Here 12 crystals that contain antimony are checked one at a time for an effective electron mass of 0.591 mₑ, to within 0.020 mₑ, using WC in SIESTA. For reference, the table below gives the band gap of the candidates, taken from earlier calculations.

```
candidate       structure  band gap (eV)
Mg2ZnAl3Sb3Te3         Cm           1.40
Ba2LaSbO6            C2/m           3.41
B5Sb4As               R3m           0.76
Al5Sb4As              R3m           0.44
K4ZnSb2            C222_1           0.98
B2SbAs                 Cm           0.66
Al2Ga3Sb3P2            Cm           0.38
PbSbS2Br             C2/m           1.07
Al2SbAs               R3m           0.50
TaSbO5               I4mm           1.37
NaAg2SbS4           I-42m           0.51
SbAsO4             I4_1/a           1.80
```

Among crystals that contain antimony, a larger band gap has mostly gone with a larger effective electron mass in earlier results. That guides the choice here.

The first candidate is Al2Ga3Sb3P2. Its effective electron mass comes out at 0.085 mₑ.

The value falls short, so we pick SbAsO4, with a larger band gap of 1.80 eV. Its result is 0.581 mₑ.

At 0.581 mₑ, SbAsO4 meets the target.